### Adjusting the biaxial strain in the (100) plane to reach a target density in TaAlO4 (Cmmm)

The task was to determine the biaxial strain in the (100) plane that brings the density of TaAlO4 (Cmmm) to 7.020 g/cm³ within 0.020 g/cm³. I used PBEsol in SIESTA for this. The calculations can only be carried out at -1, 0, +1 and +2 %, so the answer is limited to these settings.

The calculation at 0 %, the first of the series, gave 7.280 g/cm³.

With the result too high, I relied on the fact that stretching a crystal usually lowers its density. That points towards +2 %, which gave 7.022 g/cm³.

As this is within the tolerance, no further runs were needed. The search took two runs in total.